The biaxial strain in the (001) plane at which Ta3Nb3Si4 (Amm2) has a density of 9.52 g/cm³ (tolerance 0.02 g/cm³) is determined from a series of PBE calculations with VASP. Calculations are available only at -1.6, -0.8, 0, +0.8 and +1.6 %.

Starting at 0 %, the value obtained is 9.73 g/cm³.

It is known that stretching a crystal usually lowers its density. As the value so far is too high, the search continued with +0.8 %. The result was 9.63 g/cm³.

The straight line through the previous two results meets the target at roughly +1.68 %, so the next run is at +1.6 %, the closest setting available. It gives 9.53 g/cm³.

This is within the tolerance of the target, and the search ends.